Out of 9 crystals that contain palladium, we want one whose density of states near the Fermi level comes to 1.119 states/eV per atom, with a tolerance of 0.030 states/eV per atom. The density of states near the Fermi level is computed with PBEsol in VASP 6.6.1, one candidate after another.

For each candidate, the volume per atom is known from previous calculations:

| candidate | structure | volume per atom (Å³) |
|---|---|---|
| Co2NiPd2 | R3m | 12.3 |
| Fe2NiPd | P3m1 | 12.1 |
| Mn2PdSe2S | P3m1 | 17.1 |
| CoNiPdPt | P4mm | 12.8 |
| Pd3Sn | Fm-3m | 15.8 |
| Pd3Bi2S2 | R-3m | 20.2 |
| FePdPt2 | Pmmm | 14.1 |
| Pd3Pt3Si2Ge | P-6 | 14.5 |
| Ni2PdPt | I-4m2 | 12.7 |

We can use a trend from earlier results here. For crystals that contain palladium, those with a larger volume per atom mostly have a lower density of states near the Fermi level. The search begins with Mn2PdSe2S. Its density of states near the Fermi level is 0.348 states/eV per atom. Since the result is too low, the next candidate should have a smaller volume per atom. We take Ni2PdPt (12.7 Å³) and get 1.507 states/eV per atom. Drawing a straight line through the last two points, we expect the target near a volume per atom of 14.2 Å³. We pick FePdPt2 (14.1 Å³), the nearest remaining, and get 0.954 states/eV per atom. Too low. We pick CoNiPdPt, whose volume per atom is smaller at 12.8 Å³, and obtain 1.123 states/eV per atom. With this result, the crystal we were after has been found.